This section determines the share of S replaced by Se for which the density of WMo3S8 (Imm2) is 7.09 g/cm³ within 0.09 g/cm³. All runs use MACE-MPA-0+D3(BJ) in MACE 0.3.16. Runs are available at 0, 12.5, 50, 75 and 100 % and at no intermediate or further settings.

The first run, at 50 %, gives 6.64 g/cm³.

Because the value is too low and one point does not give the direction, the next run is at 0 %. The result is 5.64 g/cm³.

Drawing a straight line through the last two points puts the target near 73 %. The run at 75 %, the nearest available setting, gives 7.03 g/cm³.

Since this is close enough to 7.09 g/cm³, the search is complete.